The question is at which pressure the lattice parameter c of Al2GaN3 (P4/nmm) comes to 12.2749 Å, within 0.0100 Å. It is settled by PBEsol calculations run in VASP. The settings open to us are limited to 0, 5, 10 and 20 GPa.

At 10 GPa the result is 12.1970 Å.

Current result too low, and pressure usually shortens the lattice parameters, so the search moves to 5 GPa. Result: 12.2733 Å. Target reached within the tolerance after two runs, so no further runs are needed.